# Finding a target electron affinity among films that contain strontium

The target is an electron affinity of 1.974 eV, with a tolerance of 0.200 eV, among 11 films that contain strontium. Each candidate is calculated separately with PBEsol in GPAW. For each candidate, the band gap from earlier calculations is as follows.

```
candidate,crystal structure,film,band gap (eV)
SrZnTe2(110),–,"9 Å, Zn at the surface",0.2
Sr2CuO3(010),Immm,7.8 Å,0.6
SrZrO3(100),Pnma,5.8 Å,3.4
Sr2MgB2O6(100),C2/m,7.9 Å,3.4
BaSrSnO4(001),–,"13 Å, Sr at the surface",2.6
SrAlGaSe4(100),P4/nbm,11.5 Å,2.0
SrCd2Sb2(11-20),P-3m1,4.7 Å,1.3
SrZnCdAs2(11-20),P3m1,8.6 Å,0.6
SrCaF4(11-20),R-3m,5.9 Å,5.4
SrTe(110),rock salt,11.7 Å,1.4
SrMoSnO6(11-20),P312,10.7 Å,1.6
```

Among films that contain strontium, a larger band gap has mostly gone with a smaller electron affinity in earlier results, so the next candidate is chosen accordingly.

1. Starting with SrTe(110), the calculated electron affinity is 2.691 eV.
2. The result is above the target, so I moved to a crystal with a larger band gap, namely BaSrSnO4(001) at 2.6 eV. It gives 1.951 eV.

That matches the target within the tolerance, so the search stops with this crystal.